**Searching among films that contain nitrogen for a prescribed ionisation energy**

There are 9 films that contain nitrogen to choose from, and the aim is an ionisation energy of 5.821 eV, within 0.100 eV. Each candidate's ionisation energy is computed separately at the PBE level in SIESTA. All structures had been relaxed beforehand at the r2SCAN level. Previous calculations provide the band gap for all of the candidates. These values are given below.

| candidate | crystal structure | film | band gap (eV) |
|---|---|---|---|
| Sc2InN3(010) | Immm | 9.2 Å | 1.20 |
| YSc2In2N5(010) | Imm2 | 4.6 Å | 1.11 |
| YN(110) | rock salt | 10.3 Å | 0.54 |
| Sc4InN5(110) | I4/mmm | 9.1 Å | 0.86 |
| AlBN2(010) | Cm | 5.3 Å | 1.95 |
| KNO3(11-20) | R3m | 5.5 Å | 3.31 |
| Sr4CoCuN4(100) | C2/m | 6.2 Å | 0.16 |
| YSc4N5(100) | C2/m | 18.8 Å | 0.29 |
| ScIn2N3(100) | Cmc2_1 | 16.0 Å | 1.26 |

Which candidate to try is decided with reference to films that contain nitrogen, for which earlier work shows that a larger band gap is mostly accompanied by a higher ionisation energy.

The first candidate is YN(110), whose ionisation energy comes out at 2.456 eV. To raise the result, a candidate with a larger band gap is needed, and KNO3(11-20) (3.31 eV) is calculated next, giving 5.788 eV. KNO3(11-20) meets the target with 5.788 eV, after two runs.